Finding the pressure that gives GaCu6Sb (Pmm2) a desired lattice parameter c

This section seeks the pressure at which GaCu6Sb (Pmm2) attains a lattice parameter c of 4.56 Å, to within 0.01 Å, using r2SCAN as implemented in VASP. Calculations are available only at 0, 5, 10 and 15 GPa, so the answer can be given only in terms of these settings.

At 0 GPa, the initial run produces 4.61 Å.

The value obtained so far is too high, and since pressure usually shortens the lattice parameters, the next run was placed at 10 GPa, which gave 4.51 Å.

A linear estimate from the two latest runs gives about 5.0 GPa for the target, and the nearest available setting, 5 GPa, produces 4.56 Å.

With this value inside the tolerance, the search is complete, having taken three runs in total.